## Adjustment of the mean nearest-neighbour distance of SnSe (rock salt) by share of Sn replaced by Ge

At which share of Sn replaced by Ge does the mean nearest-neighbour distance of SnSe (rock salt) come to 2.95 Å, to within 0.01 Å? Calculations with r2SCAN+rVV10 in VASP 6.6.1 are used to answer this. Calculations are available only at the following settings: 0, 25, 50, 75 and 100 %.

Starting at 50 %, the value obtained is 2.90 Å. The value is too low, and one run alone does not indicate how the setting should change. A second calculation at 0 % yields 2.99 Å. Linear estimation from the two latest results suggests a setting of about 22 %. The nearest one available, 25 %, returns 2.95 Å. This meets the target: at 25 % the value is 2.95 Å, after three runs in total.